The minimum direct gap of GaInSeS (R3m) is to be brought to 1.426 eV, within 0.020 eV. The required strain along [11-20] under uniaxial stress is found by runs with r2SCAN+D3(BJ), done in GPAW. The runs are limited to -3, -1.5, 0, +1.5 and +3 %.

The starting point is 0 %. There, 1.315 eV is found. The value is too low. Which way to go cannot be told from one run. A second run at +3 % gives 1.056 eV. By a linear estimate, about −1.3 % is needed. This is rounded to −1.5 %. There, 1.438 eV is obtained. This is within the tolerance, and the search ends.